This search looks for the biaxial strain in the (0001) plane that gives Cd2TeSe (R3m) a minimum direct gap of 0.646 eV, to within 0.006 eV. Each run is an r2SCAN+rVV10 calculation in the unnamed plane-wave code. Runs can be made at -2, -1, 0, +1 and +2 % only.

At +2 %, the first result is 0.668 eV.

A result that is too high at an extreme setting leaves settings on one side only. The search therefore continued with 0 %. This run gave 0.624 eV.

A linear estimate from the last two runs puts the target near +1.0 %. The closest setting is +1 %, which gives 0.647 eV.

At +1 %, the result of 0.647 eV meets the target of 0.646 eV. The search ends after three runs.